# Tellurium vacancies: selection by defect formation energy

Candidates: 8 tellurium vacancies. Target defect formation energy 1.017 eV ± 0.100 eV. One calculation per candidate, PBE, SIESTA. Candidates with their maximum shift of a host atom, as calculated before:

```json
[
  {"candidate": "AgInTe2", "crystal structure": "R3m", "defect": "Te vacancy (next to 3 Ag and 1 In), cell of 27 atoms", "max. shift of a host atom (Å)": 1.126},
  {"candidate": "KLiTe", "crystal structure": "P4/nmm", "defect": "Te vacancy, −1% biaxial strain in the (001) plane, cell of 23 atoms", "max. shift of a host atom (Å)": 0.148},
  {"candidate": "Sb4AsTe4Br", "crystal structure": "–", "defect": "Te vacancy (site 1 of 4), sheet, cell of 19 atoms", "max. shift of a host atom (Å)": 0.648},
  {"candidate": "GeSb2Te3Se", "crystal structure": "–", "defect": "Te vacancy (next to 3 Ge and 3 Sb), sheet, cell of 27 atoms", "max. shift of a host atom (Å)": 0.276},
  {"candidate": "Cd4Te2SeS", "crystal structure": "P3m1", "defect": "Te vacancy (site 1 of 2), cell of 31 atoms", "max. shift of a host atom (Å)": 0.777},
  {"candidate": "NaLiSc2Te4", "crystal structure": "P4/mmm", "defect": "Te vacancy (next to 2 Li and 4 Sc), cell of 31 atoms", "max. shift of a host atom (Å)": 0.253},
  {"candidate": "Y2MgTe4", "crystal structure": "P-6m2", "defect": "Te vacancy (4-fold site), cell of 27 atoms", "max. shift of a host atom (Å)": 0.612},
  {"candidate": "Zn4Te2SeS", "crystal structure": "P3m1", "defect": "Te vacancy (site 1 of 2), cell of 31 atoms", "max. shift of a host atom (Å)": 1.124}
]
```

Guide for the search: in earlier results for tellurium vacancies, defect formation energy mostly falls as maximum shift of a host atom rises, a larger maximum shift of a host atom going with a lower defect formation energy.

Run 1, the Te vacancy in Cd4Te2SeS: defect formation energy 2.451 eV. Above target. The next candidate, the Te vacancy in AgInTe2, has a larger maximum shift of a host atom of 1.126 Å and returns 0.977 eV. That meets the target of 1.017 eV, so this crystal is the one looked for. Stopped after two runs.